We searched for the biaxial strain in the (001) plane that brought the volume per atom of VSe (Cmcm) to 16.84 Å³, within 0.02 Å³, using PBEsol calculations in the unnamed code. Calculations were possible only at 0, +1, +2 and +3 %, so the search was restricted to these settings.

Starting at 0 %, the calculation returned 16.69 Å³. The value at that point was too low. Since stretching a crystal usually gives it more volume, the next run used +2 %, which gave 16.98 Å³.

The last two runs, joined by a straight line, pointed to about +1.0 %. The next run was therefore made at +1 %, the nearest available setting, and gave 16.84 Å³. With this result inside the tolerance, the search was complete after three runs.